For MgZnCd4Se6 (Pm), the share of Se replaced by S giving a density of 5.400 g/cm³, to within 0.050 g/cm³, was sought through a series of calculations with LDA in VASP. The available settings were limited to 0, 16.7, 50, 83.3 and 100 %, and no runs were made at other values.

The run at 16.7 % came first and gave 5.259 g/cm³. Because the value was too low and the direction of change was not yet known, 0 % was tried next, with a result of 5.396 g/cm³. This lay within the tolerance, and no further settings were tried.